At which biaxial strain in the (001) plane does the electronic permittivity of TiCoSb (half-Heusler) reach 19.65, within 0.04? We answer this with calculations using PBEsol in VASP 6.6.1. Runs are available at -1.2, 0, +1.2 and +2.4 % and at no other settings.

Starting at +1.2 %, the calculation returns 20.11.

The value is above the target, but a single run does not show the direction. A second run at +2.4 % gives 20.47.

A straight line through the last two runs reaches the target at about -0.3 %. The nearest available setting is 0 %, which gives 19.84.

The straight line through our last two points crosses the target near -0.7 %. Running at -1.2 %, the closest setting, gives 19.66.

We are now close enough to the target of 19.65, and the search is complete after four runs.